I am looking for the biaxial strain in the (110) plane at which the strain normal to the plane of GaN (rock salt) comes to 0.294 % (within 0.070 %), using r2SCAN in the unnamed code. Runs are possible only at -1.5, -0.75, +0.75 and +1.5 %, so the answer has to come from these settings.

At +0.75 % I get -0.311 %. The value so far was too low. Since a crystal that is stretched in a plane usually gets thinner across it, I moved to -0.75 %, on the side this points to, and obtained 0.338 %. This result lies within the tolerance, and I ended the search at this point. The runs, interpolated, give about -0.648 % as the setting for exactly 0.294 %.